This search goes through 10 crystals that contain indium to find one with a maximum zone-centre phonon frequency without LO shift of 565 cm⁻¹, within 20 cm⁻¹. The maximum zone-centre phonon frequency without LO shift is calculated with LDA in SIESTA 5.4.2, one candidate at a time.

The mean atomic mass of each candidate is already known, as listed in the table below.

```
candidate,structure,mean atomic mass (u)
InAlSb2,P3m1,96.3
In2TeSe,R3m,109.1
In2Ni,I4/mcm,96.1
InAuSn2,P4/mmm,137.3
GaInSb2,R3m,107.0
AgInTe2,I-42d,119.5
In4Sb3P,P-43m,106.9
Sr2InPO6,Fm-3m,41.7
In3CuP2Te2,P-4m2,90.6
In2CN,R-3m,63.9
```

Since earlier results for crystals that contain indium show that a higher mean atomic mass mostly comes with a lower maximum zone-centre phonon frequency without LO shift, the mean atomic mass gives us a hint about where to look.

As a first try, Sr2InPO6 gives 856 cm⁻¹.

That is too high, so next is a crystal with a higher mean atomic mass: In3CuP2Te2, at 90.6 u. It gives 313 cm⁻¹.

Using a straight line through the two latest results, the estimate is a mean atomic mass of about 67.9 u. Of the candidates left, In2CN (63.9 u) is closest, and its result is 509 cm⁻¹.

So far the search has not found a match. From the results and the rule that guided the search, the crystal we want should have a mean atomic mass between 41.7 u and 63.9 u, yet none of the remaining candidates falls in that range. The closest result came from In2CN, with 509 cm⁻¹.